The minimum optical phonon frequency of VAlFe2 (Heusler) should come to 232.13 cm⁻¹, within 1.00 cm⁻¹. I search over the biaxial strain in the (110) plane, with PBE in GPAW. Only -2, -1, 0, +1 and +2 % can be computed, so I stay with those.

I begin with −2 % and get 239.37 cm⁻¹. I started at one end of the available settings and the value was too high. Every remaining setting lies on one side. With 0 % the value is 232.27 cm⁻¹. That meets the target of 232.13 cm⁻¹, and I end the search.